The task is to find, among 10 crystals of four elements, one whose formation energy equals −1.18 eV/atom within 0.10 eV/atom. Each candidate is calculated in turn with VASP at the PBE level.

The table below lists the candidates together with their mean nearest-neighbour distance, as obtained in earlier calculations.

| candidate | structure | mean nearest-neighbour distance (Å) |
|---|---|---|
| ZnHgPt2F12 | P-1 | 2.00 |
| HfSnPb2S6 | Pmm2 | 2.53 |
| VInSi2S2 | P4mm | 2.55 |
| K4Si9Sn3P12 | Pm | 2.46 |
| InAgAu3Bi | P-6m2 | 2.88 |
| Ta3Nb3HgSn | R3 | 2.72 |
| SrFe4PbO6 | Cmmm | 2.04 |
| Al2GaCo2Pt | Cmmm | 2.51 |
| Ba2SrTi3O9 | P3m1 | 2.06 |
| BaCaTi2O6 | I4mm | 2.02 |

Earlier results for crystals of four elements show that a larger mean nearest-neighbour distance mostly goes with a higher formation energy. This is used to guide the choice of candidates. The search is begun with Al2GaCo2Pt, for which −0.56 eV/atom is obtained. As the value lies above the target, K4Si9Sn3P12 is selected, having a smaller mean nearest-neighbour distance of 2.46 Å. It gives −0.23 eV/atom. Contrary to the rule of thumb, the result for K4Si9Sn3P12 moved away from the target. The mean nearest-neighbour distance is therefore not a sufficient guide, and the search is continued. As the value lies above the target, SrFe4PbO6 is selected, having a smaller mean nearest-neighbour distance of 2.04 Å. It gives −1.24 eV/atom. This crystal is accordingly taken as the one that was looked for, and no further crystals are examined.